Sought here is the biaxial strain in its plane at which Bi2Te3 (single layer) attains a film height of 7.641 Å, within 0.010 Å, as calculated with PW91 in SIESTA 5.4.2. Only the following settings are available for the runs: -1, 0, +1 and +2 %.

Starting at +2 %, the calculation yields 7.479 Å.

A value that is too low, from a first run at an extreme setting, leaves settings on one side only. Next in line was 0 %, which gave 7.637 Å. With this, the search is complete after two runs.